### Screening films with (100) faces that contain bismuth for a target density of states near the Fermi level

Here the question is which of 10 films with (100) faces that contain bismuth reaches a density of states near the Fermi level of 0.67 states/eV per atom, give or take 0.02 states/eV per atom. The density of states near the Fermi level is computed for one candidate at a time, with PBE in VASP. The table below gives the mean nearest-neighbour distance for each candidate, taken from earlier calculations.

```
candidate,crystal structure,film,mean nearest-neighbour distance (Å)
CuBiTeO(100),P4/nmm,4.1 Å,2.29
AlWBi(100),I4mm,5.3 Å,2.65
MgZr2TiBi2(100),Immm,6.3 Å,2.93
AlNiPdBi(100),Pmn2_1,4.2 Å,2.47
La4BiSb(100),I4mm,7.0 Å,3.32
Ba4BiSb(100),I4mm,8.0 Å,3.58
InBi(100),P4/nmm,7.5 Å,3.25
Pd3Sn2Bi(100),–,"9 Å, Bi at the surface",2.72
In5Bi3Sb2(100),–,"12 Å, Sb at the surface",3.05
ZrInCuBi(100),P4/nmm,6.3 Å,2.87
```

The choice is guided by earlier results for films with (100) faces that contain bismuth, in which a larger mean nearest-neighbour distance mostly goes with a higher density of states near the Fermi level. The search begins with MgZr2TiBi2(100), for which the density of states near the Fermi level is 1.01 states/eV per atom. Since the result is above the target, the next candidate should have a smaller mean nearest-neighbour distance. We choose AlNiPdBi(100) (2.47 Å), which gives 0.53 states/eV per atom. A linear estimate from the last two results places the target near a mean nearest-neighbour distance of 2.60 Å. The nearest remaining candidate is AlWBi(100) (2.65 Å), which yields 0.70 states/eV per atom. After three runs, we stop the search without having found the crystal we were looking for. The rule we followed, together with the values obtained so far, places the wanted mean nearest-neighbour distance between 2.47 Å and 2.65 Å. No candidate left on the list lies in that interval. The nearest value we obtained was 0.70 states/eV per atom, for AlWBi(100).